Sr2TaBiO6 (P4/mmm): reaching a target lattice parameter a by varying the pressure

At which pressure does the lattice parameter a of Sr2TaBiO6 (P4/mmm) reach 4.244 Å, within 0.006 Å? We answer this with calculations using PBE in VASP 6.6.1. Only a fixed set of settings is available. These are 0, 3, 6 and 12 GPa.

At 0 GPa, the first run gives 4.277 Å. The result so far is too high. We know that pressure usually shortens the lattice parameters. So the next run uses 3 GPa. It gives 4.242 Å. This value is close enough to the target. No further runs are needed. An interpolation between the runs puts exactly 4.244 Å at about 2.83 GPa.